Among 12 crystals that contain bismuth, we seek one whose elastic constant C33 is 193 GPa, within 7 GPa. Calculations with SevenNet-l3i5 in SevenNet 0.13.0 check the candidates one at a time. The formation energy of every candidate is already known from earlier calculations. Here they are.

\begin{tabular}{lrr}
\hline
candidate & structure & formation energy (eV/atom) \\
\hline
LiBiO2 & P6\_3/mmc & -1.34 \\
Pd3Bi2Te2 & R-3m & -0.30 \\
ZnBi2O6 & P4\_2/mnm & -0.92 \\
AlBi3O6 & R3 & -1.55 \\
GaBiO3 & P6\_3/mmc & -1.45 \\
In5BiSb4 & R3m & -0.08 \\
BaMg2Bi2 & P-3m1 & -0.61 \\
CuBiO3 & R-3c & -0.75 \\
YIn2BiO6 & P-3m1 & -1.95 \\
YScBi2O6 & P3m1 & -2.24 \\
KNb2BiO6 & P4/mmm & -2.03 \\
ThBiSe & P4/nmm & -1.07 \\
\hline
\end{tabular}

For crystals that contain bismuth, earlier results point one way. When the formation energy is higher, the elastic constant C33 is mostly lower. That helps decide which candidate to try.

We start with KNb2BiO6. The result is 303 GPa.

That is too high. So the next crystal should have a higher formation energy. We pick ThBiSe, with −1.07 eV/atom. It gives 122 GPa.

A linear estimate puts the ideal formation energy at about −1.45 eV/atom. Among those left, GaBiO3 is nearest with −1.45 eV/atom. It gives 194 GPa.

GaBiO3 meets the target of 193 GPa, with 194 GPa. The search took three runs.